## Finding the pressure that gives VO2 (P4_2/mnm) the lattice parameter c we want

Which pressure gives VO2 (P4_2/mnm) a lattice parameter c of 2.7363 Å, to within 0.0020 Å? We find out by calculating with PET-OMAD-S in UPET 0.3.1. The settings we can actually compute are 0, 2.5, 5 and 10 GPa, and that is the full list.

Our first try is at 0 GPa, and it comes out at 2.7453 Å.

Right now we are too high. Here the physics helps: pressure usually shortens the lattice parameters. That points us to 2.5 GPa, which gives 2.7357 Å.

That falls inside the tolerance around the target, and we are done after two runs.

An interpolation between the runs gives about 2.34 GPa for exactly 2.7363 Å.